This search asks which share of As replaced by P gives AlAs (zinc blende) a density of 2.229 g/cm³, to within 0.080 g/cm³. Each step is a GFN1-xTB calculation in tblite 0.8.0. Only the settings 0, 25, 50, 75 and 100 % are available for calculation.

We start at 75 % and obtain 2.671 g/cm³. Too high. To find the direction, we add a run at 25 % and obtain 3.504 g/cm³. The result moved away from the target, so we go the other way, to 100 %, which returns 2.238 g/cm³. This one is within the tolerance, and the search finishes.